# Selecting from crystals that contain arsenic by volume per atom

Question: which of 10 crystals that contain arsenic has a volume per atom of 19.350 Å³, within 0.400 Å³? The volume per atom is calculated for one candidate at a time with PBE in VASP. Known in advance for all candidates: the mean atomic mass.

```
candidate	mean atomic mass (u)
AlAs (rock salt)	50.95
Al4Sb2AsP (Pmm2)	57.17
SiAs2O7 (P6_3/m)	28.99
InCo2AgAs7 (P2_1/m)	78.64
Ga5Sb4As (Imm2)	91.06
AlGa2In2As5 (R3m)	77.07
Tm4Zr5Fe2As4 (P4/mbm)	102.88
Sr2Ag2PbAs (P-6m2)	112.18
Y2GaIn2As (Amm2)	92.02
YAgAs2 (P4/nmm)	86.66
```

The choice of candidate relies on earlier results for crystals that contain arsenic, in which a higher mean atomic mass mostly came with a larger volume per atom.

1. Run 1: Al4Sb2AsP. Result 25.964 Å³.
2. Since the value is above the target, SiAs2O7 follows, with its lower mean atomic mass of 28.99 u. It gives 13.445 Å³.
3. The last two results, joined by a straight line, place the target near a mean atomic mass of 42.28 u. Of the remaining candidates, AlAs (50.95 u) is closest. Result 18.652 Å³.

End of search, three runs in total. By the results and the rule used to choose candidates, the mean atomic mass sought lies between 50.95 u and 57.17 u. No untried candidate has a mean atomic mass in this window. Closest: AlAs, with 18.652 Å³.